This search asks which of 10 films with (10-10) faces reaches an electron affinity of 4.2 eV, within 0.1 eV. We use PBE in VASP 6.6.1 and calculate one candidate at a time.

Before starting, it helps to look at the band gap of the candidates, which earlier calculations have already provided.

```
candidate,crystal structure,film,band gap (eV)
MgO(10-10),wurtzite,11.5 Å,2.78
AlN(10-10),P6_3/mmc,14.3 Å,1.76
In6Sb3AsP2(10-10),P31m,13.4 Å,0.44
Ba3BiN(10-10),P6_3/mmc,20.2 Å,0.46
BN(10-10),wurtzite,4.4 Å,4.53
Pb6SeS5(10-10),P-3m1,3.7 Å,0.95
ScAl4N5(10-10),–,"14 Å, Sc at the surface",1.65
Al5GaAs6(10-10),P31m,12.1 Å,1.33
AgHF2(10-10),R-3m,6.7 Å,0.97
Pb4SeS3(10-10),R-3m,3.7 Å,1.00
```

For films with (10-10) faces, earlier results show that the band gap and the electron affinity mostly move in opposite directions, so that a larger band gap goes with a smaller electron affinity. We used this trend to pick the next candidate.

We begin the search with Pb4SeS3(10-10) and obtain an electron affinity of 3.6 eV. We need to bring the value up, so the next crystal should have a smaller band gap. We pick In6Sb3AsP2(10-10) (0.44 eV) and get 4.2 eV. So this is the crystal that was sought, and the search ends at this point.